Finding a chosen electron affinity among films with (11-20) faces

Here the question is which of 11 films with (11-20) faces gives an electron affinity of 3.596 eV. A deviation of 0.060 eV is allowed. The electron affinity is calculated candidate by candidate, using TPSS in VASP 6.6.1. The structures came from an earlier relaxation. That relaxation used PBE.

The band gap of every candidate is known from earlier calculations. Here they are.

```
candidate         crystal structure    film  band gap (eV)
GaInAs2(11-20)                  R3m   8.4 Å          1.037
HgGeAsN(11-20)                 P3m1   7.7 Å          1.004
LiTaO3(11-20)                   R3c  10.4 Å          3.553
LiBiO3(11-20)                  R-3c   5.5 Å          0.539
AlInCdO4(11-20)                 R3m   8.4 Å          1.270
AlGaIn2N4(11-20)               P3m1   5.1 Å          0.681
AlSb(11-20)                wurtzite   8.8 Å          1.356
Al2AsP(11-20)                   R3m  11.9 Å          1.191
MgZnO2(11-20)                  P3m1   9.9 Å          2.151
LiAlO2(11-20)                  R-3m  12.7 Å          3.788
Mg2PCl(11-20)                  P3m1   7.9 Å          1.758
```

Earlier results cover films with (11-20) faces. In them, the electron affinity is mostly smaller where the band gap is larger. This helps decide which candidate to try. LiBiO3(11-20) is calculated first. The result is 6.479 eV. The result is above the target. A crystal with a larger band gap is needed. LiTaO3(11-20) has a band gap of 3.553 eV, and it gives 3.112 eV. That is too low. So the next crystal should have a smaller band gap. The choice is MgZnO2(11-20), with a band gap of 2.151 eV. It gives 3.590 eV. That is close enough to 3.596 eV. So this crystal is the answer. It took three runs.